This section searches 12 crystals that contain hafnium for one with a formation energy of -1.186 eV/atom, within 0.100 eV/atom, calculating one candidate at a time with r2SCAN in VASP 6.6.1.

The following table lists the known mean atomic mass of every candidate.

\begin{tabular}{lr}
\hline
candidate & mean atomic mass (u) \\
\hline
Zr2HfS6 (P-3m1) & 61.5 \\
HfMoCN (I-4m2) & 75.1 \\
Hf2TaW2C5 (C2/m) & 96.6 \\
Zr3Hf3C2N4 (Pm) & 74.1 \\
Hf3GeO8 (Pm-3m) & 61.3 \\
HfSnO4 (Cmmm) & 60.2 \\
Hf3NbN4 (Pm-3m) & 85.6 \\
Zr4HfSe10 (R-3m) & 88.9 \\
HfP2S6 (Fdd2) & 48.1 \\
HfAl2O5 (Cmcm) & 39.1 \\
BaSrHf2O6 (Imm2) & 67.8 \\
HfTaSi (P3\_212) & 129.2 \\
\hline
\end{tabular}

Among crystals that contain hafnium, a higher mean atomic mass has mostly gone with a higher formation energy in earlier results, and the search uses this as a guide.

First comes BaSrHf2O6, whose formation energy comes out as -3.740 eV/atom. The next candidate, Hf2TaW2C5, has a higher mean atomic mass (96.6 u), as the last result was too low. It gives -0.582 eV/atom. A straight line through the last two results puts the target at a mean atomic mass of about 91.1 u. Of the candidates left, Zr4HfSe10 comes nearest (88.9 u), and it gives -1.220 eV/atom. The target of -1.186 eV/atom is met within the tolerance by this crystal, and no further candidates are needed.